### Determination of the biaxial strain in the (001) plane required for a target strain normal to the plane in LiBiI4 (Imma)

The biaxial strain in the (001) plane at which the strain normal to the plane of LiBiI4 (Imma) reaches -0.473 %, within 0.100 %, was determined from PBE calculations performed with VASP 6.6.1. The search is limited to the values -1, -0.5, +0.5 and +1 %, at which calculations can be performed.

A first run at -1 % gave 0.967 %. The value obtained so far was too high. Since a crystal that is stretched in a plane usually gets thinner across it, the search moved to +0.5 %, which gave -0.503 %. The deviation from the target of -0.473 % is smaller than the tolerance, and the search was stopped at this point.